The question is this. At which pressure does the lattice parameter a of HfSnO4 (R-3m) reach 3.56 Å, within 0.01 Å? Calculations with SevenNet-l3i5 in SevenNet will answer it. The choice of setting is limited. A run can be made at 0, 5, 10, 15 and 20 GPa only.

The first setting is 0 GPa. It gives 3.58 Å. The current value is too high. We recall that pressure usually shortens the lattice parameters. This points to 5 GPa as the next setting, and the calculation gives 3.56 Å. The target of 3.56 Å is thus met. The search required two runs.